**Matching a desired effective hole mass within a set of crystals that contain tantalum**

We look for a crystal among 12 crystals that contain tantalum whose effective hole mass is 0.9 mₑ, to within 0.1 mₑ. Each candidate is calculated in turn with LDA, using VASP. Before these calculations, all structures were relaxed with PBE. Earlier calculations provide the band gap for every candidate, as summarised below.

```
candidate              band gap (eV)
Li2TaNbS6 (R3)                   0.8
ScTaPb2S6 (Pmma)                 0.4
Li2TaNbO6 (R-3)                  2.7
Li2TaPO6 (R-3)                   3.4
Li2TaNbSe6 (R3)                  0.3
Ta2SbAsO8 (Pnn2)                 2.8
TaSi2BiO8 (I-4m2)                1.6
YTaO4 (P2/c)                     3.9
Lu2TaNbSi4O16 (P-4m2)            2.6
Li2TaSbO6 (R-3)                  2.8
Y2TaNbO8 (Immm)                  2.2
Li2TaAsO6 (R-3)                  2.5
```

Since earlier results for crystals that contain tantalum show that a larger band gap mostly goes with a larger effective hole mass, the band gap serves as a guide in this search.

A first calculation, for Li2TaAsO6, yields 2.5 mₑ.

To bring the value down, we go to a smaller band gap. The candidate ScTaPb2S6, at 0.4 eV, gives 0.8 mₑ.

It matches the target of 0.9 mₑ within the tolerance, and the search stops after two runs.